For SiO2 (P6_222), the aim is to find the biaxial strain in the (0001) plane at which the mean nearest-neighbour distance comes to 1.608 Å within 0.001 Å. Calculations with BKS, carried out in LAMMPS, settle the matter. The calculations, however, can be carried out only at the settings 0, +1, +2 and +3 %, and the answer must therefore be sought among these values.

The search opens with a run at +2 %, which gives 1.605 Å.

It is known that stretching a crystal usually moves its atoms apart. With the current value too low, this fixes the side on which the search must continue, and the run with +3 % returned 1.608 Å.

With this value inside the tolerance, the search comes to an end.